# Search for the biaxial strain in the (001) plane that gives AlP (zinc blende) the wanted minimum direct gap

The aim is to find the biaxial strain in the (001) plane at which AlP (zinc blende) has a minimum direct gap of 4.186 eV (within 0.010 eV), using G0W0@PBE calculations carried out with ABINIT. Before these calculations, the structures had been relaxed with PBEsol. Only the settings -1, -0.5, 0, +0.5 and +1 % were accessible in the calculations.

At 0 %, the initial value is 4.134 eV. A second run at −1 % is needed, since the first value lies below the target and says nothing about the direction. It returns 4.181 eV. With this value inside the tolerance, the search is complete.